Candidate search for a specified formation energy among crystals that contain ruthenium

This search looked for a crystal among 13 crystals that contain ruthenium whose formation energy was -0.3584 eV/atom to within 0.0500 eV/atom. Each candidate was calculated separately with r2SCAN in GPAW.

Values of mean atomic mass, available in advance for all candidates, are listed here.

```
candidate           mean atomic mass (u)
Al4CuRu (R-3m)                     45.42
ZrRuP (P-62m)                      74.42
Sc2TaNbRu4Si4 (Pm)                 73.37
NbAlRhRu (P4mm)                    80.97
Ta2NbRu4W (P4mm)                  130.37
ZrHfTiRuN4 (Pm)                    59.33
Ru2SiGe (P-3m1)                    75.71
TaRu2 (P6_422)                    127.70
RuPbO3 (I4/mcm)                    71.25
RuRe3 (P2_1/m)                    164.93
RuAs4 (P2_1/c)                     80.15
RhRu9 (P-6m2)                     101.25
Al4Ni2IrRu (Pmm2)                  64.83
```

The choice was guided by earlier results for crystals that contain ruthenium: in most of them, a higher mean atomic mass came with a higher formation energy. The search began with RhRu9, whose formation energy came out as -0.0006 eV/atom. The result was above the target, so the next candidate had a lower mean atomic mass. This was Ru2SiGe (75.71 u), which gave -0.4166 eV/atom. A straight line through the last two results gave about 79.28 u for the mean atomic mass at the target. The candidate left closest to this was RuAs4, at 80.15 u, and it gave -0.2242 eV/atom. The search ended without a match. Based on the results so far and the rule that guided the search, the wanted crystal was expected to have a mean atomic mass between 75.71 u and 80.15 u, but none of the untried candidates fell in that range. The closest result was that of Ru2SiGe, at -0.4166 eV/atom.